This entry determines, by MACE-MPA-0 calculations in MACE, the shear strain between [0001] and [1-100] at which Ge (P6_3/mmc) attains a mean nearest-neighbour distance of 2.4717 Å within 0.0005 Å. The available settings are limited to 0, +1.5, +3 and +4.5 %. No other settings can be run.

I start at 0 % and obtain 2.4813 Å.

I began at an extreme setting, and the value came out too high. That leaves the settings on a single side, and of these I take +1.5 % next. The result is 2.4778 Å.

Drawing a straight line through the two latest results, I expect the target at roughly +4.1 %. The nearest setting I can use is +4.5 %. It gives 2.4714 Å.

The result falls inside the tolerance, and I stop the search at this point.

Below, in order of execution, are all the runs covered in this entry.

```json
[
  {"strain (%)": 0, "mean nearest-neighbour distance (Å)": 2.4813},
  {"strain (%)": 1.5, "mean nearest-neighbour distance (Å)": 2.4778},
  {"strain (%)": 4.5, "mean nearest-neighbour distance (Å)": 2.4714}
]
```